Adjustment of pressure to reach the required minimum direct gap of AlAs (zinc blende)

Calculations with PBE in VASP were run to find the pressure that brought the minimum direct gap of AlAs (zinc blende) to 1.770 eV within 0.020 eV. No runs could be made outside the settings 0, 1, 2 and 4 GPa.

The search started at 4 GPa, which gave 2.184 eV. Since the first run was already at the limit of the range and gave too high a value, the remaining settings all lay in one direction. 1 GPa was selected next. Result: 1.877 eV.

The last two runs, joined by a straight line, indicated about 0.0 GPa. At 0 GPa, the closest available, the result was 1.765 eV. That value lay within the tolerance, and the search was closed.